# Finding the biaxial strain in the (001) plane that gives Al4Co2WMo (Pmm2) the wanted mean nearest-neighbour distance

We look for the biaxial strain in the (001) plane at which Al4Co2WMo (Pmm2) has a mean nearest-neighbour distance of 2.590 Å, within 0.001 Å, and run PET-OMat-S calculations in UPET to find it. Only -1, -0.5, 0, +0.5 and +1 % are available as settings for the runs.

The first run, at +1 %, gives 2.595 Å. So far the result is too high. We know that stretching a crystal usually moves its atoms apart, so the next run uses +0.5 % and gives 2.590 Å. The result falls within the tolerance, and we stop after two runs.